Sought: the biaxial strain in the (0001) plane that gives Zr3HfNb2N6 (P3m1) a strain normal to the plane of 1.04 % ± 0.10 %. Method: PET-OMat-S. Program: UPET 0.3.1. Calculations are available only at -1, -0.5, +0.5 and +1 %.

Run 1: -0.5 %, result 0.54 %.

The result is too low. The next setting, -1 %, was taken on the side indicated by the fact that a crystal that is stretched in a plane usually gets thinner across it. It gave 1.09 %.

This satisfies the tolerance for the target value 1.04 %, and the search ends after two runs.